AM05 calculations with VASP locate the biaxial strain in the (001) plane giving TiTaVSi6 (P2) a mean nearest-neighbour distance of 2.497 Å (tolerance 0.004 Å). The accessible settings are restricted to -3, -2, -1 and 0 %.

The first run, at 0 %, gives 2.508 Å. Because stretching a crystal usually moves its atoms apart, a value that is too high points to −2 %. It gives 2.466 Å. The target falls between −2 % and 0 %. The intermediate setting −1 % gives 2.487 Å. Between the adjacent settings −1 % and 0 %, the result crosses the target of 2.497 Å without either falling within tolerance. −1 % is closest, with 2.487 Å. Linear interpolation gives about −0.5 %.

The complete sequence of runs is given in the following table.

| strain (%) | mean nearest-neighbour distance (Å) |
|---|---|
| 0 | 2.508 |
| −2 | 2.466 |
| −1 | 2.487 |